**Screening crystals that contain tin for a chosen Debye temperature**

Among 11 crystals that contain tin, one with a Debye temperature of 599 K is sought. The tolerance is 20 K. Candidates are calculated one after another with PET-OMat-S in UPET.

Earlier calculations give the mean nearest-neighbour distance for every candidate. They are listed below.

```
candidate   structure  mean nearest-neighbour distance (Å)
NiAuPdSn         P3m1                                 2.54
Co2IrSn3         Cmmm                                 2.66
MoSn3S8          R-3m                                 2.52
Ag12Sn3Sb        Fmm2                                 2.98
Si5GeSnC5          P3                                 1.97
CuAu3Sn4         P2/m                                 2.77
Si3GeSnC3          Pm                                 1.98
Cs2SnPbI6      Pmn2_1                                 3.34
CoNi2Sn2S2       C2/m                                 2.33
TiReSnTe6          Cm                                 2.77
AlFe2Sn          R-3m                                 2.52
```

The choice of candidates is guided by earlier results. For crystals that contain tin, those with a larger mean nearest-neighbour distance mostly have a lower Debye temperature.

Cs2SnPbI6 is calculated first. It gives 89 K.

The result is too low. So the search turns to a smaller mean nearest-neighbour distance. The choice is CoNi2Sn2S2, at 2.33 Å. Its result is 308 K.

Too low a value calls for a smaller mean nearest-neighbour distance. The next candidate is Si5GeSnC5, at 1.97 Å. The result is 774 K.

The last two results define a straight line. It reaches the target at a mean nearest-neighbour distance of about 2.11 Å. Si3GeSnC3 is nearest among those left, at 1.98 Å, and it gives 609 K.

Si3GeSnC3 gives 609 K, close enough to 599 K. No further candidate is needed.